### Which of the crystals that contain aluminium reaches a chosen Young's modulus

The task is to find, among 11 crystals that contain aluminium, a crystal with a Young's modulus of 195.0 GPa within 5.0 GPa. We use LDA in VASP and treat the candidates one by one. Previous calculations provide the mean nearest-neighbour distance of all candidates, and the following table summarizes them.

```
candidate           mean nearest-neighbour distance (Å)
TaAlO4 (I-4m2)                                     1.92
La2YAlO6 (R-3)                                     2.03
AlCuO2 (R-3m)                                      1.85
TiAlNi2 (Heusler)                                  2.50
Al3InSb4 (P-4m2)                                   2.67
Al2InSb3 (I-4m2)                                   2.68
Al4GaAs5 (Imm2)                                    2.44
TaAl2Ni (I-4m2)                                    2.65
AlP (wurtzite)                                     2.35
Al2In2SbAs3 (Amm2)                                 2.53
AlGa3P2N2 (Cmm2)                                   2.05
```

The choice of the next candidate follows a trend seen in earlier results for crystals that contain aluminium: a larger mean nearest-neighbour distance mostly comes with a lower Young's modulus.

For La2YAlO6, our first candidate, the calculation yields 128.8 GPa.

The value lies below the target. We therefore choose AlCuO2, with a smaller mean nearest-neighbour distance of 1.85 Å, and obtain 229.0 GPa.

A linear estimate from the last two results places the target near a mean nearest-neighbour distance of 1.91 Å. We take TaAlO4, the closest of those left at 1.92 Å, and obtain 198.0 GPa.

The result meets the target of 195.0 GPa, so this crystal is the one sought.